## Screening crystals of space group Fm-3m by volume per atom

The task is to find, among 12 crystals of space group Fm-3m, the one with a volume per atom of 14.1 Å³ within 1.0 Å³. Calculations with PBE in VASP treat the candidates one by one.

Below, the table shows the mean atomic mass of each candidate, available beforehand.

```
candidate,mean atomic mass (u)
Co3As,62.9
NiPdGe6,75.1
WI6,135.0
Si6B,25.6
Sb3Se,111.1
Ti3H,36.2
AsSe3,78.0
HfO3,56.6
K3Pb,81.1
BaAs7,82.7
LiGe6As8,69.5
Na7Bi,46.2
```

Among crystals of space group Fm-3m, a higher mean atomic mass mostly goes with a larger volume per atom, according to earlier results. The search uses this to choose candidates.

1. The first candidate is Na7Bi. Its volume per atom is 32.8 Å³.
2. Since the value lies above the target, the search picks Si6B, whose mean atomic mass of 25.6 u is lower. It gives 13.8 Å³.

With this match, the search concludes after two runs.